Finding the biaxial strain in the (0001) plane that gives Si7SnC8 (R3m) a chosen band gap

For Si7SnC8 (R3m), the question is which biaxial strain in the (0001) plane gives a band gap of 0.857 eV within 0.020 eV. It is answered with PBEsol calculations, run in VASP. The choice is limited to -1, 0, +1 and +2 %, since these are the only settings at which runs can be made.

The result of the first run, at 0 %, is 0.605 eV. This lies below the target. To see which way the value moves, a second run is made at +2 %, which gives 0.866 eV. This is close enough to the target to fall within the tolerance, and the search finishes with two runs.